## Finding the right pressure for a target volume per atom of AlIn2As2P (Cm)

For AlIn2As2P (Cm), which pressure brings the volume per atom to 24.277 Å³, give or take 0.070 Å³? We find out by running LDA in VASP. In this set of calculations, runs are possible at 0, 1.5, 3 and 4.5 GPa and nowhere in between.

Our first calculation is at 3 GPa, and it gives 23.802 Å³. So far the result is too low. We know that pressure lowers the volume per atom. That points us to 0 GPa, and this run gives 24.767 Å³. A linear estimate from the last two points puts the target near 1.5 GPa, so we run at 1.5 GPa, the closest setting, and get 24.263 Å³. This lands close enough to 24.277 Å³, and we stop.